Here the task is to tune the pressure until the lattice parameter c of ScNbO4 (P-4m2) is 5.168 Å, within 0.005 Å. The runs are done with PBE in VASP. The settings you can choose from are 0, 2, 4 and 6 GPa, and nothing in between can be run.

Our first run is at 0 GPa. The result is 5.266 Å.

At this point the result is too high, and pressure usually shortens the lattice parameters. The search therefore continues with 2 GPa, which yields 5.231 Å.

From a straight line through the last two points, the target should lie near 5.6 GPa. The closest setting we can use is 6 GPa, and there the result is 5.168 Å.

This is within the tolerance, so the search ends here.